Matching a required effective electron mass within crystals that contain zinc

Which of 10 crystals that contain zinc has an effective electron mass of 0.167 mₑ, within 0.009 mₑ? The effective electron mass is calculated with r2SCAN in GPAW 26.7.0 for one candidate at a time.

The following table reports the band gap of each candidate from earlier calculations.

| candidate | band gap (eV) |
|---|---|
| Zn3HgSe4 (P3m1) | 0.72 |
| Zn3PbSe2S2 (Cmm2) | 1.13 |
| Zn3HgTeSe3 (Cm) | 0.91 |
| Zn8TeSe3S4 (P3m1) | 0.77 |
| LiZnP (half-Heusler) | 1.59 |
| MgZn7Se2S6 (P3m1) | 2.16 |
| Zn3CdSeS3 (Amm2) | 1.59 |
| Zn2Cd9HgS12 (Cm) | 1.49 |
| ZnCdHgTe3 (Imm2) | 0.70 |
| Ti3ZnCdO8 (R3m) | 2.46 |

Earlier results for crystals that contain zinc show that those with a larger band gap mostly have a larger effective electron mass. This guides the choice of candidates.

The search starts with MgZn7Se2S6, whose effective electron mass comes out as 0.187 mₑ. Because the result is too high, LiZnP is calculated next. Its band gap of 1.59 eV is smaller, and it yields 0.316 mₑ. Against the rule of thumb, the result for LiZnP lies further from the target. The band gap alone does not determine the outcome, so the search proceeds. To bring the value down, the next candidate is Zn3PbSe2S2, with a smaller band gap of 1.13 eV. Its result is 0.295 mₑ. Too high a value calls for a smaller band gap, so Zn8TeSe3S4 (0.77 eV) follows. It gives 0.159 mₑ. This crystal fulfils the condition, which concludes the search.